# An elastic constant C33 target and a screen of crystals that contain antimony

Among 11 crystals that contain antimony, which one reaches an elastic constant C33 of 145.54 GPa, within 6.00 GPa? Candidates are calculated one by one with PET-OMat-S in UPET 0.3.1.

Here is the volume per atom for each candidate, taken from earlier calculations:

```
candidate   structure  volume per atom (Å³)
BSb          wurtzite                  18.4
AlBSbN            R3m                  14.9
Cr2Pt2SnSb        R3m                  19.9
GaIn2SbAs2      I-4m2                  29.8
Al2GaSbAs2       P3m1                  25.8
LaAuSb2        P4/nmm                  26.5
Y2Ni2BiSb         R3m                  22.1
In2BSb2As        P3m1                  27.8
AlIn2Sb2N        P3m1                  26.7
In4SbP2N        P-4m2                  25.5
La2CoCuSb4      P-4m2                  24.7
```

The choice is guided by a trend seen in earlier results for crystals that contain antimony: a larger volume per atom mostly goes with a lower elastic constant C33.

1. The first candidate is In2BSb2As, and its elastic constant C33 comes out as 112.38 GPa.
2. The value falls short, so the choice falls on In4SbP2N, which has a smaller volume per atom of 25.5 Å³. It gives 77.57 GPa.
3. That moved away from the target for In4SbP2N, so the rule based on volume per atom clearly has limits. With the last result too low, Cr2Pt2SnSb follows (volume per atom 19.9 Å³, which is smaller), and it gives 160.97 GPa.
4. The last two results, joined by a straight line, reach the target at a volume per atom of about 20.9 Å³. So next is Y2Ni2BiSb, with 22.1 Å³, giving 144.99 GPa.

This crystal matches 145.54 GPa within tolerance, which ends the search.